Calculations with PBE+D3, performed in CP2K 2026.2 for one candidate at a time, are used to find which of 10 films that contain phosphorus has an ionisation energy of 4.669 eV to within 0.100 eV. All structures were first relaxed using PBE, and the present calculations were performed on these relaxed structures. The candidates and their band gap, as known from earlier calculations, are given in the table below.

| candidate | crystal structure | film | band gap (eV) |
|---|---|---|---|
| Al5Ga5In5As9P6(010) | – | 10 Å, P at the surface | 0.820 |
| In3Sb2P(11-20) | P3m1 | 4.5 Å | 1.306 |
| CaGa2P2(11-20) | P6_3/mmc | 3.9 Å | 0.670 |
| K4ZnP2(11-20) | R-3m | 11.3 Å | 0.529 |
| Li3P(11-20) | P6_3/mmc | 4.2 Å | 0.897 |
| K3P(0001) | P6_3/mmc | 15.2 Å | 0.247 |
| AgPS3(110) | C2/m | 5.7 Å | 1.567 |
| GaInAsP(010) | Cm | 6.2 Å | 1.048 |
| Ga2AsP(11-20) | R3m | 4.0 Å | 1.776 |
| Al4AsP3(11-20) | R3m | 7.9 Å | 1.366 |

In earlier results for films that contain phosphorus, the crystals with a larger band gap mostly also have a higher ionisation energy. The search makes use of this. For AgPS3(110), the first candidate, the ionisation energy comes out as 5.742 eV. This is too high, so a crystal with a smaller band gap is taken next. The choice is GaInAsP(010), with a band gap of 1.048 eV, and it gives 5.410 eV. The value is above the target. A smaller band gap is therefore sought, and Al5Ga5In5As9P6(010) (0.820 eV) is calculated next, giving 5.129 eV. A straight line through the last two results puts the target at a band gap of about 0.447 eV. Of the remaining candidates, K4ZnP2(11-20) comes closest, at 0.529 eV, and gives 2.705 eV. A linear estimate from the two latest results gives a band gap of approximately 0.765 eV. Of the candidates not yet calculated, CaGa2P2(11-20) lies nearest at 0.670 eV, and it yields 3.825 eV. No untried candidate has a band gap between 0.670 eV and 0.820 eV, which is the range indicated by the results so far and by the rule guiding the search. The search is therefore closed after five runs. The closest result was 5.129 eV, for Al5Ga5In5As9P6(010).